The task: find the biaxial strain in the (0001) plane at which HfTi3CN3 (R3m) has a density of 7.673 g/cm³, give or take 0.020 g/cm³. Calculations with PBE, run in VASP 6.6.1, will answer it. For this question, the allowed settings are -1, 0, +1 and +2 %. A run at any other setting is not possible.

The first calculation, at 0 %, gives 7.563 g/cm³. So far the value is too low. Since stretching a crystal usually lowers its density, the next setting should lie on the side this points to, so we try -1 %. It gives 7.667 g/cm³. That is within the tolerance of the target, so the search is finished.